For Sr2NbVO6 (P4/mmm), the question was at which biaxial strain in the (001) plane its maximum atomic spin moment would equal 1.24 μB, within 0.01 μB. It was answered with PBE calculations run in VASP. The settings open to the runs were limited to -2.25, -1.5, -0.75 and 0 %.

The starting point was −1.5 %, where the value came out as 1.34 μB. The value was above the target. With only one run the direction was unknown, so a second run followed at −2.25 %, giving 1.24 μB. That value was close enough to 1.24 μB, and the search stopped there, having taken two runs.